**Finding a target Debye temperature among crystals of space group Pmm2**

Goal: a Debye temperature of 329.1 K, to within 4.0 K. The candidates are 11 crystals of space group Pmm2. EAM calculations in LAMMPS are run for one at a time. Earlier calculations give the volume per atom of each candidate. The table lists them.

| candidate | volume per atom (Å³) |
|---|---|
| CoNi2Cu | 11.17 |
| CoNiCuPd | 12.35 |
| Fe3CoNi4Pd4 | 12.63 |
| CoCu3 | 11.76 |
| Co2Ni6Pd3Pt | 12.30 |
| Fe3NiPdPt | 12.46 |
| Fe2Co2Ni3Pd | 11.74 |
| Co4Ni2Cu5Pt | 11.50 |
| CoNiPt2 | 12.81 |
| FeCoNiCu | 11.42 |
| AgAuPd2 | 15.80 |

Among crystals of space group Pmm2, a larger volume per atom mostly goes with a lower Debye temperature. Earlier results show this. We use it to pick the next candidate. The first candidate is CoNi2Cu. Its Debye temperature comes out at 433.3 K. Too high. We move to a larger volume per atom and pick CoNiPt2 (12.81 Å³). The result is 264.7 K. The linear estimate is a volume per atom of about 12.18 Å³. Nearest among the rest is Co2Ni6Pd3Pt, with 12.30 Å³. Its result is 328.2 K. That is close enough to 329.1 K. The search ends after three runs.